## Determination of the biaxial strain in the (001) plane at which HfTa2Nb4N7 (Cm) attains a given volume per atom

At what biaxial strain in the (001) plane does the volume per atom of HfTa2Nb4N7 (Cm) come to 10.897 Å³? A result within 0.009 Å³ is accepted, and each run is made with PBE in VASP. The settings at which a calculation may be performed are restricted to -0.5, 0, +0.5 and +1 %.

The search is begun at +1 %, where 11.082 Å³ is found. The next setting is fixed by the observation that stretching a crystal usually gives it more volume. As the present value is too high, the run is made at 0 %. It gives 10.961 Å³.

Drawing a straight line through the two most recent results places the target at about -0.53 %. The calculation is carried out at -0.5 %, the setting closest to this, giving 10.902 Å³. The required value, 10.897 Å³, is reproduced within the tolerance, and the search is concluded.